**Crystals that contain thorium: looking for a given electronic permittivity**

This search goes through 10 crystals that contain thorium to find one with an electronic permittivity of 6.346 within 0.100. Candidates are calculated one by one using r2SCAN in the unnamed code.

For each candidate, the band gap is known from previous calculations:

```json
[
  {"candidate": "Th2SiGeO8 (I-4m2)", "band gap (eV)": 5.12},
  {"candidate": "Th4SeS3O4 (I4mm)", "band gap (eV)": 1.46},
  {"candidate": "ThHf2O6 (P-31m)", "band gap (eV)": 5.12},
  {"candidate": "ThGeO4 (I4_1/amd)", "band gap (eV)": 4.71},
  {"candidate": "Th2SeSO2 (P4mm)", "band gap (eV)": 1.39},
  {"candidate": "ThRb2F6 (P-62m)", "band gap (eV)": 7.12},
  {"candidate": "ThSiO4 (I4_1/amd)", "band gap (eV)": 5.62},
  {"candidate": "ThO2 (I4_1/amd)", "band gap (eV)": 3.49},
  {"candidate": "ThO2 (fluorite)", "band gap (eV)": 4.91},
  {"candidate": "ThLi2N2 (P-3)", "band gap (eV)": 2.59}
]
```

We can use a trend from earlier results here. For crystals that contain thorium, those with a larger band gap mostly have a lower electronic permittivity.

We start with ThGeO4, which gives 3.724.

To bring the result up, we choose Th2SeSO2, whose band gap of 1.39 eV is smaller. Its result is 7.093.

From a straight line through the last two results, the target should sit at a band gap of about 2.13 eV. ThLi2N2, with 2.59 eV, is the nearest remaining candidate and gives 6.314.

Its value is close enough to 6.346, which makes it the crystal we wanted. The search took three runs.